For Cs6Br4O (R-3c), we look for the biaxial strain in the (10-10) plane that gives a volume per atom of 40.566 Å³, accepting a deviation of 0.050 Å³. The runs are done with UPET 0.3.1 at the PET-OMAD-S level. No settings other than -2.25, -1.5, -0.75 and 0 % can be used for a run.

Run 1 is made at 0 %. Result: 41.297 Å³. Known from physics: stretching a crystal usually gives it more volume. With the current value too high, the search moves to -1.5 % and obtains 40.564 Å³. The result is within the tolerance, which completes the search. In total we made two runs.